## A search among point defects in crystals that contain gallium for a chosen maximum gap near the Fermi level

In this section, 14 point defects in crystals that contain gallium were searched for one with a maximum gap near the Fermi level of 0.55 eV to within 0.10 eV. The runs were made one after another with r2SCAN in the unnamed plane-wave code.

The table below lists the distance to the site's neighbours of the candidates, taken from earlier calculations.

\begin{tabular}{lrrr}
\hline
candidate & crystal structure & defect & mean distance to neighbours (Å) \\
\hline
GaSb & zinc blende & W-doped, cell of 32 atoms & 2.634 \\
Al3Ga4Sb7 & R3m & Si-doped, cell of 42 atoms & 2.650 \\
Ga3AlN4 & P3m1 & C-doped, cell of 32 atoms & 1.958 \\
ZnGaNO & Pca2\_1 & Ti-doped, cell of 32 atoms & 1.910 \\
Ga2O3 & C2/m & Ca-doped, cell of 30 atoms & 2.137 \\
GaP & zinc blende & Cr-doped, cell of 54 atoms & 2.351 \\
Ga2Te5 & I4/m & 12.5\% Zn & 2.667 \\
Zn3Ga2Se6 & R3 & B-doped, cell of 33 atoms & 2.128 \\
AlGa2InSb4 & Pmm2 & 25\% Ge & 2.576 \\
Ga4CdSb4Se & R3m & Te-doped, cell of 30 atoms & 2.765 \\
GaInCuAgSe4 & I-4 & Cd-doped, cell of 32 atoms & 2.654 \\
Ga4GeSb2Se & I-42m & Sn-doped, cell of 40 atoms & 2.588 \\
InGaZnO4 & R3m & Mg-doped, cell of 28 atoms & 2.145 \\
GaInF6 & R-3 & Si-doped, cell of 32 atoms & 1.713 \\
\hline
\end{tabular}

In choosing among the candidates, use was made of earlier results for point defects in crystals that contain gallium: those with a larger distance to the site's neighbours had mostly shown a smaller maximum gap near the Fermi level.

The search began with Si-doped GaInF6, which gave 5.14 eV. Too high a value led to Te-doped Ga4CdSb4Se, whose distance to the site's neighbours of 2.765 Å was larger. The calculation gave 0.35 eV. A linear estimate from the last two results placed the target near a distance to the site's neighbours of 2.721 Å. The closest remaining candidate was Ga2Te5 with 12.5% Zn, with 2.667 Å, which gave 1.24 eV. The search ended without a match. Taken together with the rule that had guided it, the results indicated that the desired crystal would have its distance to the site's neighbours between 2.667 Å and 2.765 Å, yet none of the candidates still untried fell within that range. The nearest value obtained was that of Te-doped Ga4CdSb4Se, at 0.35 eV.